Task: find which of 11 crystals of space group Cmmm had a density of 6.35 g/cm³, within 0.10 g/cm³. The density was calculated with PBE in the unnamed code, one candidate at a time.

Known beforehand, the mean atomic mass of each candidate is listed below.

| candidate | mean atomic mass (u) |
|---|---|
| PdCl4 | 49.6 |
| Zn3F | 53.8 |
| Sr2SnO3 | 57.0 |
| Sn2As2Se | 93.2 |
| Al5GaN6 | 24.1 |
| Hf2Si3 | 88.2 |
| Be2Se | 32.3 |
| MgSi2N2 | 21.7 |
| ZrTi3C4 | 35.4 |
| SnPb3S4 | 108.6 |
| NaTaO | 73.3 |

Guide for the choice: in earlier results for crystals of space group Cmmm, those with a higher mean atomic mass mostly also had a higher density.

First candidate: PdCl4. Its density came out as 3.23 g/cm³. The last result was below the target. Next was SnPb3S4, chosen for its higher mean atomic mass of 108.6 u, and it gave 6.78 g/cm³. A linear estimate gave a mean atomic mass of about 101.5 u for the target. Among the remaining crystals, Sn2As2Se (93.2 u) came nearest. It gave 4.82 g/cm³. The search ended without a match. The results so far and the rule guiding the search indicated that the wanted crystal should have a mean atomic mass between 93.2 u and 108.6 u, but none of the untried candidates fell in that range. The closest result was that of SnPb3S4, at 6.78 g/cm³.